The search covers 9 crystals of space group P6_3/mmc, looking for a mean nearest-neighbour distance of 2.86 Å with a tolerance of 0.04 Å. Each candidate is calculated separately with PBE in CP2K. The search can draw on the mean atomic mass, which is known for every candidate:

```
candidate  mean atomic mass (u)
NiPdGe                     79.2
Sn                        118.7
BaTiS3                     56.3
Al3Ge                      38.4
P2Te                       63.2
OsB2                       70.6
Ba3BiN                    127.0
Ba3BiP                    130.4
Ba3BiAs                   139.2
```

The choice is guided by earlier results for crystals of space group P6_3/mmc: in these, a higher mean atomic mass mostly comes with a larger mean nearest-neighbour distance.

The search opens with BaTiS3, at 2.64 Å.

This is too low, so a crystal with a higher mean atomic mass is next: NiPdGe, with 79.2 u. It gives 2.53 Å.

Contrary to the rule of thumb, NiPdGe takes the value further from the target, which shows that the mean atomic mass alone does not decide it. The search goes on. Since the result falls short of the target, the next choice is Sn, whose mean atomic mass of 118.7 u is higher. It yields 2.89 Å.

This crystal meets the target of 2.86 Å, so the search ends after three runs.